Target: a minimum direct gap of 6.47 eV within 0.20 eV, among 12 crystals that contain germanium. Each candidate is calculated in turn with HSE06@PBE in GPAW. Before these calculations, all structures were relaxed with PBE. Mean atomic mass, already known, for each candidate:

| candidate | mean atomic mass (u) |
|---|---|
| Ga2Ge2O7 (Fd-3m) | 36.06 |
| SiGe (Pmm2) | 50.36 |
| SiGePbN4 (Pm) | 51.99 |
| Si3GeO8 (P-4m2) | 23.74 |
| GeSnS2 (R3m) | 63.86 |
| HfGeO4 (P2_1) | 52.52 |
| WSiGeS6 (P2) | 52.99 |
| HfCd2GeO6 (R3) | 57.19 |
| Si3Ge2 (C2/m) | 45.90 |
| MgGeP2 (I-42d) | 39.72 |
| ZnGeAsP (I2_12_12_1) | 60.98 |
| GeSnO4 (I4_1md) | 42.56 |

Among crystals that contain germanium, those with a higher mean atomic mass have mostly had a smaller minimum direct gap in earlier results, which guides the search.

The first candidate, GeSnO4, gives 2.45 eV.

Since the result falls short, the next pick has a lower mean atomic mass: Si3GeO8 at 23.74 u, yielding 6.58 eV.

This crystal is the one looked for, and the search ends here.